## Adjusting the share of S replaced by Te to reach a target formation energy in AgPS3 (C2/m)

In this example, the share of S replaced by Te is sought at which the formation energy of AgPS3 (C2/m) reaches 0.047 eV/atom, within 0.010 eV/atom. The question is answered by calculations with PBE in VASP. It should be kept in mind that runs are possible at 0, 16.7, 50, 83.3 and 100 % and at no other settings.

At 100 %, the first run gives 0.093 eV/atom. The first run was made at an end of the range, and the value obtained was too high. Only the settings on one side therefore remain, so 50 % is tried next. It gives -0.005 eV/atom.

The next setting is found with a straight line through the last two runs, which meets the target at about 77 %. At 83.3 %, the nearest setting available, a value of 0.046 eV/atom is obtained. The required accuracy has been reached, and the search is finished with three runs.